This entry records a search for the biaxial strain in the (110) plane at which In2AsP (P-4m2) has a mean nearest-neighbour distance of 2.6315 Å, to within 0.0010 Å. All runs use PBE in CP2K. The accessible settings are limited to -1, 0, +1 and +2 %, and the answer is therefore confined to these values.

Starting at 0 %, the calculation yielded 2.6236 Å. It is known that stretching a crystal usually moves its atoms apart. As the present value is too low, the search moved to +2 %, which gave 2.6401 Å. A linear estimate from the last two results places the target near +1.0 %. The run at +1 %, the closest setting available, gave 2.6316 Å. This result falls within the accepted tolerance around the target of 2.6315 Å. No further setting was tested.